Using Quantum ESPRESSO with PBEsol, we determined which pressure brings the mean nearest-neighbour distance of Ti2Si3C5 (P3m1) to 1.869 Å, allowing a deviation of 0.003 Å. Runs are available at 0, 5, 10 and 20 GPa and at no other settings.

The initial setting of 0 GPa results in 1.919 Å.
Given that pressure usually brings the atoms closer together, and that the value found so far is too high, the search continues at 10 GPa. The result there is 1.890 Å.
The last two values, joined by a straight line, point to about 17.2 GPa. Since 20 GPa is the closest available setting, it was used next and gives 1.867 Å.
This meets the target within the tolerance, and the search is therefore complete.